# Volume per atom of Si4GeC5 (R3m) and the pressure required for a given value

Calculations with LDA in CP2K are carried out at several values of the pressure until the volume per atom of Si4GeC5 (R3m) lies within 0.02 Å³ of 9.97 Å³. Only the settings 0, 1.5, 3 and 6 GPa may be used for the runs.

At 0 GPa, the starting point, the result is 10.34 Å³.

The search has so far produced a value that is too high. Because pressure lowers the volume per atom, it proceeds to 1.5 GPa, where the result is 10.25 Å³.

A linear estimate from the last two results places the target near 6.2 GPa. The closest setting that can be used is 6 GPa, which yields 9.98 Å³.

The result meets the target within the tolerance, and the search stops here, after three runs.